Setting the density of CdBi2S4 (I-42d) through the pressure

For CdBi2S4 (I-42d), the pressure is sought at which the density equals 7.469 g/cm³ within a tolerance of 0.070 g/cm³. The calculations use PBE in Quantum ESPRESSO. At settings other than 0, 2, 4, 6 and 8 GPa, no runs could be done.

At 8 GPa, the first calculation yields 7.650 g/cm³.
The current result is too high, and pressure raises the density. This fixes the side on which the next setting is chosen. At 6 GPa the calculation gives 7.483 g/cm³.
This result is close enough to the target of 7.469 g/cm³, so the search stops here, after two runs in total.